Calculations with PBE in VASP are carried out at several values of the biaxial strain in the (010) plane until the strain normal to the plane of Sc2AlGaO6 (Cm) lies within 0.1 % of 0.7 %. Results can be obtained at -2.4, -1.2, +1.2 and +2.4 % and at no other setting.

A first run at −2.4 % gives 1.4 %.

Given that a crystal that is stretched in a plane usually gets thinner across it, a value that is too high points towards −1.2 %. The run at that setting gives 0.7 %. This falls within the tolerance of the target, so the search ends.